### Screening crystals that contain magnesium by formation energy

Task: among 14 crystals that contain magnesium, find one with a formation energy of -2.3627 eV/atom, within 0.1000 eV/atom. I compute one candidate at a time, using PBE in SIESTA.

Known mean nearest-neighbour distances of the candidates, from earlier calculations:

```
candidate     structure  mean nearest-neighbour distance (Å)
Mg3Zn2CdTe6          Pm                                 2.75
BaCaLiMgZn2          Pm                                 3.04
Ca2MgP2O8          R-3m                                 1.71
LuMgAlO4           I4mm                                 1.88
MgZn2              C2/c                                 2.77
Mg3ZnF8            Immm                                 2.04
MgZnSn2O6            Cm                                 2.03
MgZn3O4            Amm2                                 1.97
Mg4SiGe2SnN8         P1                                 1.92
Mg2InTl           F-43m                                 3.24
Li7Mg             P-6m2                                 3.02
Mg3P2O8            R-3m                                 1.67
Mg3CdCu2Te6          Pm                                 2.71
Na2MgC2O6           R-3                                 1.57
```

For crystals that contain magnesium, I know from earlier results that the formation energy is mostly higher when the mean nearest-neighbour distance is larger. I pick candidates accordingly. First candidate: BaCaLiMgZn2. Result: -0.1122 eV/atom. The result is above the target, so the next pick has a smaller mean nearest-neighbour distance. That is LuMgAlO4, with 1.88 Å, and it gives -2.4313 eV/atom. That matches -2.3627 eV/atom, so the search ends here.